Which of 11 crystals of space group Immm has a maximum zone-centre phonon frequency without LO shift of 482 cm⁻¹ within 20 cm⁻¹? The maximum zone-centre phonon frequency without LO shift is calculated with HSE06 in the unnamed plane-wave code, one candidate at a time.

Values of mean nearest-neighbour distance for all candidates, taken from earlier calculations, are as follows.

```
candidate,mean nearest-neighbour distance (Å)
Sc2TaN3O,1.937
HfTi2C3,2.180
WMo3,2.719
Nb2CuSi2,2.454
Nb2CoSi2,2.390
Nb2NiSi2,2.407
NbMo3,2.725
La2TaN3O,2.140
Y2TaN3O,2.057
Y2TaP3O,2.399
TaAl2N3O,1.838
```

For crystals of space group Immm, earlier results indicate that the maximum zone-centre phonon frequency without LO shift is mostly lower where the mean nearest-neighbour distance is larger. This guides the choice.

1. First, Y2TaN3O is calculated, giving 776 cm⁻¹.
2. The value exceeds the target, so Y2TaP3O, with a larger mean nearest-neighbour distance of 2.399 Å, comes next and gives 523 cm⁻¹.
3. Linearly, the last two results point to a mean nearest-neighbour distance of about 2.454 Å. Among the remaining candidates, Nb2CuSi2 (2.454 Å) is closest. It gives 457 cm⁻¹.
4. A straight line through the last two results puts the target at a mean nearest-neighbour distance of about 2.433 Å. Of those left, Nb2NiSi2 (2.407 Å) comes nearest and gives 494 cm⁻¹.

It is thus the crystal sought, identified after four runs.